Calculations with PBEsol in the unnamed code are used to find which of 10 crystals of four elements has an elastic constant C11 of 121.7 GPa. Candidates are taken one by one, and a deviation of up to 10.0 GPa is accepted. Previous calculations provide the mean nearest-neighbour distance for all candidates:

| candidate | mean nearest-neighbour distance (Å) |
|---|---|
| HfMoCO (P3m1) | 2.210 |
| Ba2TaGaO6 (Fm-3m) | 2.165 |
| AlGaIn2O6 (P-6m2) | 1.963 |
| Na3TaSe3S (R3m) | 2.522 |
| RbGe2AsBr2 (P-6m2) | 2.954 |
| Ba2ZrPbO6 (P4/mmm) | 2.270 |
| PtPbTeSe (P4/mmm) | 2.855 |
| Zn2Cd2SeS3 (P3m1) | 2.400 |
| Ca3Ag3SbP2 (P-62m) | 2.785 |
| CaMgBiF (P4/nmm) | 2.662 |

In crystals of four elements, as earlier results show, the elastic constant C11 mostly falls as the mean nearest-neighbour distance rises: a larger mean nearest-neighbour distance goes with a lower elastic constant C11. This guides the search. For a start, RbGe2AsBr2 is taken. Its elastic constant C11 is 48.3 GPa. The result is below the target. A crystal with a smaller mean nearest-neighbour distance is next, Ca3Ag3SbP2 at 2.785 Å, and it gives 124.5 GPa. This crystal meets the target, which ends the search after two runs.